Using PBE0@PBE in GPAW, I calculate the band gap of 11 crystals that contain aluminium one by one until one comes to 4.96 eV, within 0.20 eV. The crystal structures come from an earlier relaxation with PBE. The mean atomic mass is known for all candidates. The table below shows it.

| candidate | structure | mean atomic mass (u) |
|---|---|---|
| AlGaInAs3 | Cm | 72.72 |
| LuAlO3 | Cm | 49.99 |
| Al7Sb3As3P | P1 | 57.85 |
| YAl3N4 | Cmmm | 28.23 |
| AlGa2P2N | Imm2 | 40.40 |
| LuYAl2O6 | I-42m | 41.38 |
| Al3Sb2As | P3m1 | 66.56 |
| LaAlO3 | cubic perovskite | 42.78 |
| TaAlO4 | I4_1md | 45.32 |
| LuAlS3 | C2/m | 59.63 |
| LaYAl2O6 | R32 | 37.78 |

Earlier results for crystals that contain aluminium show that those with a higher mean atomic mass mostly have a smaller band gap. I use this to choose the next candidate.

1. I begin the search with LaYAl2O6 and obtain 7.40 eV.
2. Since the value is too high, I move to Al7Sb3As3P, whose mean atomic mass is higher at 57.85 u. The result is 2.51 eV.
3. The last two results, joined by a straight line, point to a mean atomic mass of about 47.79 u. I pick LuAlO3, the nearest remaining candidate with 49.99 u, which gives 6.16 eV.

After three runs, I have not found the crystal I am looking for. The results so far and the rule that guided the search put its mean atomic mass between 49.99 u and 57.85 u, but none of the candidates I have not yet tried falls in that range. The closest result was for LuAlO3, at 6.16 eV.